## Finding the right pressure for the lattice parameter c of ScAl2BiO6 (I-42m)

For ScAl2BiO6 (I-42m), we want a lattice parameter c of 7.3504 Å (within 0.0030 Å) and ask which pressure gives it. Calculations with LDA in VASP were used to find out. Only the settings 0, 2.5, 5, 7.5 and 10 GPa were possible for the runs.

We started at 5 GPa and got 7.3657 Å. Our current value is too high. From physics we expect that pressure usually shortens the lattice parameters. Following that, we chose 10 GPa, and it gave 7.3340 Å. A straight line through the last two runs reaches the target at about 7.4 GPa. The nearest setting we can use is 7.5 GPa, and it gives 7.3503 Å. That lies within the tolerance of the target, so no more runs are needed.